For Ba3TiAl2O8 (Cm), the biaxial strain in the (001) plane that gives a minimum direct gap of 2.369 eV within 0.005 eV is determined with WC, using SIESTA. Structural relaxation had been carried out separately, with PBEsol, prior to these calculations. Runs are restricted to -1, -0.5, 0, +0.5 and +1 %.

The first run, at 0 %, gives 2.327 eV. A second run at -1 % is needed, because the first value is too low and one run gives no direction. It yields 2.276 eV. A straight-line estimate through the last two points gives about +0.82 %. The nearest available setting is +1 %, and it yields 2.378 eV. Since the target falls between the values at 0 % and +1 %, the next run is made at +0.5 %, between them. It gives 2.353 eV. Between the adjacent settings +0.5 % and +1 % the result passes 2.369 eV, but neither run is within the tolerance. The search therefore ends with no setting found. 2.378 eV, for +1 %, is the closest value, and a straight line between the two results reaches 2.369 eV at about +0.82 %.